We searched for the share of Se replaced by S that brings the longitudinal speed of sound of PbSe (rock salt) to 3.31 km/s within 0.02 km/s, calculating each setting with PBEsol in GPAW 26.7.0. Calculations are available only at 0, 50, 75 and 100 %, so the answer is limited to these settings.

Starting at 50 %, we obtain 3.46 km/s. Since the value is too high and one run cannot tell which way to go, we checked 100 % as well and found 3.63 km/s. A linear estimate from the last two runs points to about 6 %. We used 0 %, as near to this as possible, and found 3.32 km/s. The target, 3.31 km/s, is thus reached within the tolerance after three runs, and the search ends.

For reference, the runs just described are summarised below in the order in which they were performed.

```
share replaced (%)  longitudinal speed of sound (km/s)
50                                                3.46
100                                               3.63
0                                                 3.32
```